# A chosen electron affinity sought among films with (11-20) faces that contain tin

Sought among 14 films with (11-20) faces that contain tin: an electron affinity of 2.93 eV, within 0.05 eV. Candidates are calculated one at a time with r2SCAN in the unnamed plane-wave code. The structures used had been relaxed with PBEsol. Each candidate's band gap is already known from earlier calculations:

```json
[
  {"candidate": "Ge3Sn(11-20)", "crystal structure": "P3m1", "film": "4.2 Å, H-capped", "band gap (eV)": 2.8},
  {"candidate": "CdSnSb2(11-20)", "crystal structure": "R3m", "film": "4.6 Å", "band gap (eV)": 0.9},
  {"candidate": "Ge2Sn(11-20)", "crystal structure": "P3m1", "film": "8.5 Å, H-capped", "band gap (eV)": 1.0},
  {"candidate": "Zr2AuIrSn2(11-20)", "crystal structure": "R3m", "film": "4.5 Å", "band gap (eV)": 0.3},
  {"candidate": "SiGe2Sn(11-20)", "crystal structure": "P3m1", "film": "8.2 Å, H-capped", "band gap (eV)": 1.5},
  {"candidate": "Si3GeSnC3(11-20)", "crystal structure": "R3m", "film": "6.7 Å", "band gap (eV)": 0.4},
  {"candidate": "Si2Ge3Sn(11-20)", "crystal structure": "P3m1", "film": "6.1 Å, H-capped", "band gap (eV)": 1.7},
  {"candidate": "Sn(11-20)", "crystal structure": "R-3", "film": "12.7 Å, H-capped", "band gap (eV)": 0.3},
  {"candidate": "SnPb4Se5(11-20)", "crystal structure": "R-3m", "film": "4.3 Å", "band gap (eV)": 1.6},
  {"candidate": "GeSn(11-20)", "crystal structure": "P3m1", "film": "8.6 Å, H-capped", "band gap (eV)": 0.8},
  {"candidate": "SiGeSn(11-20)", "crystal structure": "P3m1", "film": "4.2 Å, H-capped", "band gap (eV)": 2.2},
  {"candidate": "MgSnAs2(11-20)", "crystal structure": "R3m", "film": "4.3 Å", "band gap (eV)": 1.5},
  {"candidate": "CdSnO3(11-20)", "crystal structure": "R-3", "film": "8.2 Å", "band gap (eV)": 1.7},
  {"candidate": "SiGeSn2(11-20)", "crystal structure": "R3m", "film": "8.5 Å, H-capped", "band gap (eV)": 1.0}
]
```

In earlier results for films with (11-20) faces that contain tin, band gaps and electron affinities mostly move in opposite directions: a larger band gap usually means a smaller electron affinity. This guides the choice.

1. The first candidate, SiGeSn2(11-20), gives 3.69 eV.
2. The result is too high, which points to a larger band gap. The next candidate is therefore Si2Ge3Sn(11-20), with a band gap of 1.7 eV, and it gives 3.14 eV.
3. Linear estimate for band gap: about 2.0 eV. Next SiGeSn(11-20), the nearest remaining at 2.2 eV: 2.96 eV.

Close enough to 2.93 eV, so this is the crystal sought.